Target: a strain normal to the plane of 0.863 % for WSeS (P6_3mc), within 0.090 %. Parameter: biaxial strain in the (0001) plane. Method: PET-OMAD-S+D3(BJ) in UPET. Calculations are available only at the following settings: -2, -1, +1 and +2 %.

Run 1 at +1 % gives -0.450 %.

Given that the present value is too low and that a crystal that is stretched in a plane usually gets thinner across it, the appropriate next setting is -1 %. It gives 0.449 %.

A straight line through the last two points meets the target at about -1.9 %, so the next run is at -2 %, the nearest available setting. It gives 0.895 %.

This meets the target of 0.863 % within the tolerance, and the search stops here.